You wanted to know at which biaxial strain in the (001) plane P3N5 (Imm2) has an electronic permittivity of 5.284, to within 0.004. I ran PBEsol in VASP at several settings to find out. Runs are possible at -2.4, -1.2, 0, +1.2 and +2.4 % and at no setting in between.

The first run, at 0 %, gave 5.318. Too high, but with only one run I couldn't tell which way to move. A second run at -1.2 % gave 5.294. That went the right way but not far enough, so I went further, to -2.4 %. It gave 5.284. Since that falls inside the tolerance, no further runs were needed. In total it took three runs.